### A target volume per atom among crystals of space group I-4m2

Among 11 crystals of space group I-4m2, we look for one whose volume per atom is 12.641 Å³, to within 0.700 Å³. Each candidate is calculated in turn with PBEsol, using VASP. Before any calculation, we have the mean atomic mass of each candidate, as listed below.

```
candidate  mean atomic mass (u)
AlIn2PN2                   52.6
AlSb                       74.4
GaPbBiTe4                 142.3
ZnCd2Se3                   87.9
SnBi                      163.8
Al2Ga3N5                   33.3
Hg5Se2S3                  125.7
TaAl2Ni                    73.4
SiSn2PbO8                  50.1
Sc5Al2N7                   26.9
MgCd2S3                    57.6
```

In earlier results for crystals of space group I-4m2, the crystals whose mean atomic mass is higher mostly have a volume per atom that is larger. This trend guides the choice.

The search starts with AlIn2PN2. Its volume per atom is 16.136 Å³. The result lies above the target. We therefore turn to a crystal with a lower mean atomic mass, namely Sc5Al2N7 (26.9 u), and obtain 13.107 Å³. This crystal satisfies the search, which ends here after two runs.